The aim was a lattice parameter b of 3.69 Å for TiNiGe (Pnma), within 0.01 Å, by adjusting the pressure. All runs were r2SCAN calculations in VASP 6.6.1. The set-up only allows runs at 0, 3, 6 and 9 GPa, so I can't check any intermediate values.

To begin with I did a run at 0 GPa and got 3.73 Å.
Because pressure usually shortens the lattice parameters, a value that is too high tells you which side of the range to search. I therefore went to 3 GPa and got 3.71 Å.
Fitting a straight line to the last two runs points to about 6.0 GPa. The run at 6 GPa, as close to that as the settings allow, gave 3.69 Å.
So 6 GPa does the job, giving 3.69 Å against the target of 3.69 Å, and it took three runs.